**Which of the crystals of space group P2 has the transverse speed of sound we want**

Let's search 15 crystals of space group P2 for one whose transverse speed of sound comes to 2.792 km/s, within 0.090 km/s, calculating one candidate at a time with SevenNet-0 in SevenNet. From earlier calculations we already know the volume per atom of each candidate:

```
candidate,volume per atom (Å³)
NiCu2Ag,13.165
TaNbIn2O8,12.583
LuScNb2O8,12.419
Cu5Au5Sn2,16.419
HfSiSn2O8,11.189
SiCO4,9.923
GeCO4,10.585
AlGaCdS4,23.512
InCuW2O8,12.225
SnCO4,11.271
HfTiNb2Si8,15.092
CdCuW2O8,12.585
Sc2TaNbO8,12.039
W5Mo3,16.152
ZrHfTiGeO8,12.923
```

Here is what guides the choice: among crystals of space group P2, a larger volume per atom mostly goes with a lower transverse speed of sound, going by earlier results. The first candidate is LuScNb2O8, and it gives 2.902 km/s. The value is too high. A crystal with a larger volume per atom is taken next, CdCuW2O8 (12.585 Å³), and gives 2.006 km/s. Below the target. Next is TaNbIn2O8, whose volume per atom is smaller at 12.583 Å³, giving 2.842 km/s. Finally, TaNbIn2O8 comes out at 2.842 km/s, close enough to 2.792 km/s, and we stop after three runs.